Here the task is to find the strain along [110] under uniaxial stress that brings the density of In2Au (antifluorite) to 10.017 g/cm³, with a tolerance of 0.004 g/cm³. The runs are done with PET-MAD-S 1.6 in UPET. I can only run the calculation at -2, -1, 0, +1 and +2 %, so I will restrict the search to these settings.

My first calculation is at 0 %. It gives 9.973 g/cm³.

The current result is too low. I use the fact that stretching a crystal usually lowers its density, so -1 % is the natural next step. It gives 9.996 g/cm³.

Drawing a straight line through the last two results, I expect the target near -1.9 %. I take the closest available setting, -2 %, and get 10.015 g/cm³.

That is within the tolerance, so I stop here.